For Te3O4 (Pmmm), we search for the pressure that brings the lattice parameter c to 8.473 Å, accepting any result within 0.020 Å. All runs use PBE+D3(BJ) in the unnamed code. Runs are available at 0, 2, 4, 6 and 8 GPa and at no other settings.

At 0 GPa, the starting point, the calculation yields 8.568 Å. The value obtained so far is too high. Since pressure usually shortens the lattice parameters, the next run uses 4 GPa, which gives 8.377 Å. The linear estimate from the last two runs is about 2.0 GPa. The nearest setting we can use is 2 GPa, and it gives 8.460 Å. With this result inside the tolerance, we stop after three runs.